**Screening crystals that contain caesium for a target band gap**

This section reports on a search among 12 crystals that contain caesium for one with a band gap of 6.28 eV, with a tolerance of 0.20 eV. Each candidate is calculated in turn with PBE0@PBE in GPAW. Prior to these calculations, the crystal structures had been relaxed with PBEsol. Each candidate's mean atomic mass, known beforehand, is given in the following table.

| candidate | structure | mean atomic mass (u) |
|---|---|---|
| CsCSN | Pnma | 48 |
| Cs2S3 | Cmc2_1 | 72 |
| CsCaI3 | Pnma | 111 |
| Cs2Mg2I3Cl3 | Pm | 80 |
| CsLiO | Cmcm | 52 |
| Cs2GeF6 | Fm-3m | 50 |
| Cs2Cd2Br3F3 | R-3m | 79 |
| Cs2Ca2BrCl5 | Cmmm | 60 |
| Cs6ZnSnS6 | Cm | 84 |
| CsAu | CsCl type | 165 |
| CsYTe2 | R-3m | 119 |
| Cs2InAgCl6 | Fm-3m | 70 |

Within crystals that contain caesium, earlier results suggest that the band gap is mostly smaller where the mean atomic mass is higher. The candidates are chosen with this in mind. The search started from Cs2Mg2I3Cl3, for which the calculated band gap is 5.58 eV. The last result is too low, so a crystal with a lower mean atomic mass was taken next: Cs2InAgCl6, with a mean atomic mass of 70 u. It gave 3.04 eV. The result for Cs2InAgCl6 moved away from the target, contrary to the rule of thumb, which indicates that mean atomic mass is not the only factor. The search continues. Since the value falls short of the target, the next candidate was chosen with a lower mean atomic mass. This is CsCSN, at 48 u, and the result was 6.17 eV. The search ends with CsCSN, whose value of 6.17 eV satisfies the target of 6.28 eV. In total, three runs were required.